**Finding the pressure at which AlNi (CsCl type) reaches a target mean nearest-neighbour distance**

The task is to tune the pressure for AlNi (CsCl type) until its mean nearest-neighbour distance is 2.456 Å, give or take 0.002 Å. Each run is an r2SCAN calculation in VASP. The available settings are 0, 2.5, 5 and 7.5 GPa. No other values can be run.

The first run is at 0 GPa. It gives 2.478 Å. The current result is too high. We know that pressure usually brings the atoms closer together. So we move to 5 GPa. The result there is 2.456 Å. The result lies within the tolerance, so the search is over.